**Screening crystals that contain silicon for a given width of the top valence band**

This section identifies which of 12 crystals that contain silicon reaches a width of the top valence band of 2.1 eV to within 0.1 eV. Each candidate is calculated in turn with PBE in the unnamed code.

Values of volume per atom for all candidates, known from earlier calculations, are collected in the table below.

| candidate | structure | volume per atom (Å³) |
|---|---|---|
| SiS2 | I-42d | 23.2 |
| CdSiP2 | chalcopyrite | 21.7 |
| SiC | Pm-3n | 12.8 |
| SiC | wurtzite | 10.5 |
| SiO2 | P4_12_12 | 15.3 |
| Si3N4 | P6_3/m | 10.6 |
| SiO2 | P6_222 | 14.0 |
| ZnSiP2 | chalcopyrite | 19.3 |
| SiC | P6_3mc | 10.5 |
| SiC | Pnma | 12.0 |
| Mg2Si | Fm-3m | 21.5 |
| SiO2 | P3_221 | 13.4 |

Among crystals that contain silicon, a larger volume per atom mostly goes with a smaller width of the top valence band, according to earlier results. The search uses this trend.

SiO2 (P4_12_12) is calculated first and gives a width of the top valence band of 0.6 eV.

Since the result falls short of the target, the next candidate has a smaller volume per atom. This is SiC (wurtzite) (10.5 Å³), which gives 3.9 eV.

Linear estimation from the last two results points to a volume per atom of about 13.1 Å³. We take SiC (Pm-3n), whose volume per atom of 12.8 Å³ is the closest available, and obtain 2.2 eV.

With a result matching 2.1 eV, this crystal is the one sought, identified after three runs.